Suppose we want a crystal with an elastic constant C44 of 113.0 GPa, give or take 6.0 GPa, among 12 crystals that contain oxygen. We calculate the elastic constant C44 of the candidates one by one with optB88-vdW, using SIESTA.

The table below lists the volume per atom for each candidate, taken from earlier calculations.

```
candidate         structure  volume per atom (Å³)
HfO2               P4_2/nmc                 11.28
CuSnO2                 P4mm                 15.41
NaNbO2             P6_3/mmc                 11.13
Mg4SiSnO8             F-43m                 10.81
SiO2               P4_2/mnm                  8.11
K2SrSb2O7            I4/mmm                 14.94
BaTaO3     cubic perovskite                 13.94
ZrO2               P4_2/nmc                 11.50
ZrO2               fluorite                 11.18
SnO                  P4/nmm                 19.13
YAlO3      cubic perovskite                 10.28
SrCuO2               P4/mmm                 13.57
```

Earlier results for crystals that contain oxygen show that those with a larger volume per atom mostly have a lower elastic constant C44. We used this to guide our choice of candidates.

The first candidate is ZrO2 (fluorite), and its elastic constant C44 comes out as 68.7 GPa.

The result is below the target. Following the rule of thumb, we turn to a smaller volume per atom and try YAlO3 (10.28 Å³), which gives 155.1 GPa.

A straight line through the last two results puts the target at a volume per atom of about 10.72 Å³. Of the candidates left, Mg4SiSnO8 comes nearest, with 10.81 Å³, and it gives 93.4 GPa.

After three runs, the search ends without a match. The results so far and the rule that guided the search indicate that the crystal we want should have a volume per atom between 10.28 Å³ and 10.81 Å³. None of the candidates left untried falls in that range, however. The closest result came from Mg4SiSnO8, at 93.4 GPa.